At which biaxial strain in the (010) plane does the in-plane stress of ZrMo3S8 (Imm2) come to -2.30 GPa, to within 0.50 GPa? Calculations with rev-vdW-DF2 in VASP 6.6.1 are used to find out. Only the settings -2, -1, +1 and +2 % can be run.

A first calculation at -2 % yields -5.05 GPa. Given that the present value is too low and that more stretching needs more tensile stress, the appropriate next setting is +1 %. It gives 2.28 GPa. A linear estimate from the last two points puts the target near -0.9 %. The run at -1 %, the closest available setting, gives -2.44 GPa. The result is within the tolerance, so no further runs are needed. Total: three runs.

The table below gives the complete sequence of runs.

| strain (%) | in-plane stress (GPa) |
|---|---|
| -2 | -5.05 |
| 1 | 2.28 |
| -1 | -2.44 |